# Screening crystals of space group P4mm for a given bulk modulus

Which of 14 crystals of space group P4mm has a bulk modulus of 144.7 GPa, within 6.0 GPa? We answer this by calculating the bulk modulus of one candidate after another with PET-OMat-S in UPET.

Earlier calculations give the volume per atom for every candidate, as listed in the following table.

| candidate | volume per atom (Å³) |
|---|---|
| Ta2CuRu | 15.61 |
| Fe5Co6NiPt2 | 12.00 |
| Fe5Ni2Pd2Pt | 12.56 |
| Mn3CoNiPd | 13.05 |
| Mg2Co3Ni3C2 | 10.86 |
| Ba2Pd4Bi3P | 26.29 |
| Fe3CoNiPt | 12.30 |
| NiPdSiGe | 13.90 |
| CdCoIrSi | 14.04 |
| FeCo3Ni3Pd | 11.54 |
| Al3NiRhIr | 13.11 |
| Ti2TaAl11Ni2 | 15.03 |
| In3AsP2 | 23.00 |
| FeNi3Pt4 | 13.33 |

Earlier results for crystals of space group P4mm link a larger volume per atom to a lower bulk modulus in most cases, and the candidates are chosen accordingly.

For Ti2TaAl11Ni2, the first candidate, the bulk modulus comes out as 113.5 GPa. Since the result falls short of the target, the next candidate has a smaller volume per atom. This is Fe3CoNiPt (12.30 Å³), which gives 185.2 GPa. The linear estimate from the last two results places the target near a volume per atom of 13.84 Å³. The closest remaining candidate is NiPdSiGe, at 13.90 Å³, which yields 140.2 GPa. It is the crystal that was looked for, and the search ends here.